**Which biaxial strain in the (001) plane gives Ba2LaCu3O7 (Pmmm) the mean nearest-neighbour distance we want**

At what biaxial strain in the (001) plane does the mean nearest-neighbour distance of Ba2LaCu3O7 (Pmmm) come to 2.1344 Å (within 0.0020 Å)? To find out, we ran CHGNet 0.3.0 calculations in the chgnet package. The available settings are -1.6, -0.8, 0, +0.8 and +1.6 %, and no others can be run.

We start at 0 % and get 2.1256 Å.

Running +0.8 % next gives 2.1358 Å. The choice of side comes from the fact that stretching a crystal usually moves its atoms apart, and the value before it was too low. With that, the result is inside the tolerance and no further runs are needed.